### Which pressure gives the target band gap in Al3GaSb4 (P-4m2)

At which pressure does the band gap of Al3GaSb4 (P-4m2) reach 0.949 eV, to within 0.007 eV? Calculations with TPSS in VASP answer this. Crystal structures were relaxed with LDA before these calculations. Runs are possible only at 0, 2, 4 and 8 GPa.

The first run, at 0 GPa, gives 1.000 eV.

2 GPa comes next and gives 0.998 eV. The opening run, made at the end of the range, came out too high, which left only one direction to search.

The last step went the right way but not far enough. Next is 4 GPa, which gives 0.951 eV.

This is close enough, and the search ends.